### A target ionisation energy among films with (11-20) faces

Which of 12 films with (11-20) faces has an ionisation energy of 5.09 eV, to within 0.07 eV? We calculate the ionisation energy with PBE in VASP 6.6.1, one candidate at a time.

The band gap of each candidate is known from earlier calculations and is listed below.

```
candidate           crystal structure                    film  band gap (eV)
SrIn2P2(11-20)               P6_3/mmc                   8.3 Å          0.421
InAs(11-20)                  wurtzite                   4.4 Å          1.802
MgCdTe2(11-20)                    R3m                   4.6 Å          2.351
Ga2InAs2P(11-20)                 P3m1                   6.2 Å          0.498
AlGa2In2As5(11-20)                R3m                   4.2 Å          1.634
InAlN2(11-20)                       –  7 Å, Al at the surface          1.058
ZnCd2S3(11-20)                   P3m1                   8.1 Å          1.854
ScGaN2(11-20)                    P3m1                   8.5 Å          1.763
B2PN(11-20)                       R3m                   7.3 Å          0.224
In2CS(11-20)                      R3m                   3.8 Å          1.013
ZnO(11-20)                   wurtzite                   6.6 Å          1.434
ZnCdO2(11-20)                    P3m1                   5.2 Å          1.116
```

We choose with a rule drawn from earlier results for films with (11-20) faces: a larger band gap mostly means a higher ionisation energy.

We start with MgCdTe2(11-20), whose ionisation energy comes out as 5.68 eV. To bring the value down, we pick InAs(11-20), whose band gap of 1.802 eV is smaller. This yields 5.29 eV. A straight line through the last two results puts the target at a band gap of about 1.520 eV. Of the candidates left, ZnO(11-20) comes nearest (1.434 eV), and it gives 6.12 eV. The result for ZnO(11-20) moved away from the target, against the rule of thumb, so the band gap is evidently not all that counts. We continue the search. To bring the value down, we pick Ga2InAs2P(11-20), whose band gap of 0.498 eV is smaller. This yields 5.10 eV. The result for Ga2InAs2P(11-20), 5.10 eV, lies within the tolerance, so we stop here.